Which of 13 crystals that contain calcium has a band gap of 4.163 eV, within 0.200 eV? Candidates are run in turn with HSE06@PBE in GPAW. The crystal structures were relaxed with PBEsol beforehand.

The mean atomic mass is already known for all candidates and is listed as follows.

| candidate | mean atomic mass (u) |
|---|---|
| Ca2Mg2OF6 (Pmmn) | 24 |
| CaF2 (rutile) | 26 |
| Ca3Ga3Ge2SnH3 (R3) | 50 |
| CaSbCN (R3m) | 47 |
| CaMgO4 (P2_1/c) | 21 |
| CaZnCdSe3 (P3m1) | 76 |
| SrCaO4 (C2/m) | 32 |
| SrCa2Zr2Nb2O12 (R-3m) | 38 |
| CaLi2Ta2O7 (I4/mmm) | 44 |
| CaCl2 (fluorite) | 37 |
| Ca4Sb2Se (P-6m2) | 69 |
| CaHgAsI (Pmm2) | 111 |
| CaC2 (C2/c) | 21 |

The choice of candidates follows a trend seen earlier for crystals that contain calcium. Where the mean atomic mass is higher, the band gap is mostly smaller.

Ca4Sb2Se is calculated first and gives 1.800 eV.

This is too low, so a crystal with a lower mean atomic mass is next: CaLi2Ta2O7, with 44 u. It gives 3.998 eV.

That matches the target of 4.163 eV, so this crystal is the one sought. The search is complete after two runs.